We look for the biaxial strain in the (001) plane that gives Co4RuSi10 (I4/mmm) a volume per atom of 13.188 Å³, within 0.020 Å³. Each run is a PBE calculation in VASP. The available settings are -2, -1, 0, +1 and +2 %. No other values can be used.

The search starts at 0 %, with a result of 13.255 Å³. With -2 % we get 13.097 Å³. We chose this setting because the last value was too high and stretching a crystal usually gives it more volume. A linear estimate from the last two runs gives about -0.8 %. The nearest setting available is -1 %. There we get 13.177 Å³. That meets the target of 13.188 Å³. No more runs are needed.

Here are all the runs, listed in the order in which they were done.

| strain (%) | volume per atom (Å³) |
|---|---|
| 0 | 13.255 |
| -2 | 13.097 |
| -1 | 13.177 |